## Finding the biaxial strain in the (111) plane that gives Si3N4 (I-43d) a chosen strain normal to the plane

The aim is to find the biaxial strain in the (111) plane at which the strain normal to the plane of Si3N4 (I-43d) reaches 0.43 %, within 0.04 %. Calculations with SevenNet-l3i5+D3(BJ) in SevenNet 0.13.0 answer this. Runs could be carried out at -1, -0.5, +0.5 and +1 % and at no other setting.

The first run, at +1 %, gives -0.41 %.

It is known that a crystal that is stretched in a plane usually gets thinner across it. With the current value too low, this fixes the side on which the next setting lies. The run at -0.5 % gave 0.22 %.

A straight line through the last two runs reaches the target at about -1.00 %. The nearest available setting is -1 %, which gives 0.45 %.

The result meets the target of 0.43 % within the tolerance. No further run is needed, and the search ends after three runs.

The table below lists every run described above, in the order in which it was made.

```
strain (%),normal strain (%)
1,-0.41
-0.5,0.22
-1,0.45
```